**Target density of Sc2Ni3Ru3C2 (P-4m2) by varying the biaxial strain in the (001) plane**

Question: which biaxial strain in the (001) plane gives Sc2Ni3Ru3C2 (P-4m2) a density of 8.06 g/cm³, to within 0.02 g/cm³? Runs with the unnamed plane-wave code at the r2SCAN level settle it. No setting other than -2, -1, 0, +1 and +2 % can be run.

A first calculation at 0 % yields 7.97 g/cm³.
The value so far is too low. Since stretching a crystal usually lowers its density, the next setting is −1 %, which gives 8.06 g/cm³.
This lies close enough to the target of 8.06 g/cm³, and the search is complete after two runs.